Search for a target effective hole mass among crystals that contain phosphorus

This entry documents a search among 8 crystals that contain phosphorus for an effective hole mass of 0.350 mₑ (tolerance 0.060 mₑ), evaluating candidates individually with PBE in Quantum ESPRESSO 7.5. Each candidate's minimum direct gap has already been calculated. The values are given in the table below.

```
candidate,minimum direct gap (eV)
ScAlP2 (P3m1),1.8
AlGa2AsP2 (Imm2),1.5
Ga4AsP3 (P-43m),1.2
Al4AsP3 (Amm2),1.5
Ga8As7P (Cm),0.3
Zr4Co4Sb3P (P-43m),1.3
GaBP2 (P3m1),1.0
AlGa2As2P (I-4m2),1.1
```

The search draws on a tendency seen in earlier results for crystals that contain phosphorus, where those with a larger minimum direct gap mostly also have a larger effective hole mass.

1. Zr4Co4Sb3P is taken first. Its effective hole mass comes out as 1.665 mₑ.
2. As the result exceeds the target, the next candidate should have a smaller minimum direct gap. GaBP2, with 1.0 eV, yields 0.321 mₑ.

GaBP2 gives 0.321 mₑ, which meets the target of 0.350 mₑ, after two runs.